Choice of biaxial strain in the (001) plane for a target volume per atom in SiGeO4 (C2)

The biaxial strain in the (001) plane at which the volume per atom of SiGeO4 (C2) equals 15.1 Å³, to within 0.1 Å³, is found by calculations in the unnamed code with PBEsol. Admissible settings: -3, -2, -1 and 0 %. No intermediate values can be computed.

First run: 0 %, result 15.6 Å³.
The value so far is too high. Since stretching a crystal usually gives it more volume, the next run uses -2 %. It gives 15.1 Å³.
The deviation from the target 15.1 Å³ is within the tolerance. The search ends here.